At which share of Zn replaced by Cd does the lattice parameter b of MgZn5O6 (Cm) reach 3.298 Å, within 0.020 Å? This section answers the question with PBE+D3 calculations in CP2K. The runs can only be made at the following settings: 0, 40, 60 and 100 %.

A first calculation at 60 % yields 3.430 Å. This is too high, and a single run does not show which way to go. So a second run is made at 100 %. It gives 3.594 Å. The last two runs define a straight line, which crosses the target at about 28 %. At 40 %, the nearest available setting, the result is 3.392 Å. Following a straight line through the last two points, the target should lie near 12 %. So the next run is at 0 %, the closest setting, and gives 3.288 Å. Since this is close enough to 3.298 Å, the search is complete.